# Biaxial strain in the (001) plane and the density of Ta3CN2 (Imm2)

At which biaxial strain in the (001) plane does the density of Ta3CN2 (Imm2) reach 13.82 g/cm³, within 0.02 g/cm³? We answer this with MACE-MPA-0 calculations in MACE 0.3.16. Runs are only possible at the settings 0, +1, +2 and +3 %.

The search begins at 0 %, with a result of 13.96 g/cm³. The current result is too high, and stretching a crystal usually lowers its density. The search therefore moves to +2 % and obtains 13.69 g/cm³.

A straight line through the two latest runs hits the target near +1.0 %, so the next run is at +1 %. It gives 13.83 g/cm³. That is close enough to the target of 13.82 g/cm³, and no further runs are needed.